## The maximum zone-centre phonon frequency without LO shift of crystals of space group R-3m that contain nitrogen and how to select by it

The task is to pick from 10 crystals of space group R-3m that contain nitrogen the one whose maximum zone-centre phonon frequency without LO shift comes within 10 cm⁻¹ of 833 cm⁻¹. Calculations with SevenNet-l3i5 in SevenNet 0.13.0 are run for one candidate at a time.

The mean nearest-neighbour distance of every candidate is already known from earlier calculations, and the values are collected in the following table.

| candidate | mean nearest-neighbour distance (Å) |
|---|---|
| AlGa4N5 | 2.108 |
| Ti2CN | 2.142 |
| Zr2NO | 2.276 |
| Hf2CN | 2.260 |
| SiGe5N8 | 1.929 |
| TiMo4N5 | 2.152 |
| ZrHf3N4 | 2.257 |
| Hf2Cr3CN4 | 2.147 |
| TiSnN2 | 2.229 |
| Zr2CN | 2.330 |

For crystals of space group R-3m that contain nitrogen, earlier results indicate that mean nearest-neighbour distance and maximum zone-centre phonon frequency without LO shift mostly run against each other. A larger mean nearest-neighbour distance tends to mean a smaller value of maximum zone-centre phonon frequency without LO shift, and we let this steer the search. First we calculate Zr2CN and obtain a maximum zone-centre phonon frequency without LO shift of 553 cm⁻¹. That falls short, so we pick a candidate with a smaller mean nearest-neighbour distance, namely Ti2CN (2.142 Å), which yields 652 cm⁻¹. The value lies below the target, so the next candidate should have a smaller mean nearest-neighbour distance. We take SiGe5N8, with 1.929 Å, and obtain 839 cm⁻¹. This is the crystal we were looking for, and it took three runs to find it.